This search determines the share of In replaced by Al that brings the mean nearest-neighbour distance of In (I4/mmm) to 2.80 Å, within 0.02 Å. Calculations use LDA and are performed in SIESTA. Runs are available only at the following settings: 0, 25, 50, 75 and 100 %.

The initial calculation at 0 % yields 3.22 Å. The initial run, at the outermost available setting, gave a value that is too high. One side of the range is left. 25 % is tried next and yields 3.13 Å. Direction correct, step insufficient. Next run at 50 %: 3.00 Å. Assuming a linear dependence between the last two runs gives 88 %. The closest setting available, 100 %, yields 2.80 Å. This meets the target within the tolerance, which concludes the search.